This entry looks for the strain along [100] under uniaxial stress at which Sc2InN3 (Immm) has a mean nearest-neighbour distance of 2.1828 Å, within 0.0010 Å. The runs use LDA in CP2K. The settings that can be computed are -3.6, -2.4, -1.2 and 0 %.

Starting at 0 % gives a value of 2.2027 Å. So far the result is too high. Since stretching a crystal usually moves its atoms apart, the search moves to -1.2 %. The value there is 2.1963 Å. By a straight line through the last two results, the target lies at about -3.7 %. -3.6 % is the nearest setting that can be used. It gives 2.1830 Å. The result meets the target within the tolerance. No further runs are needed.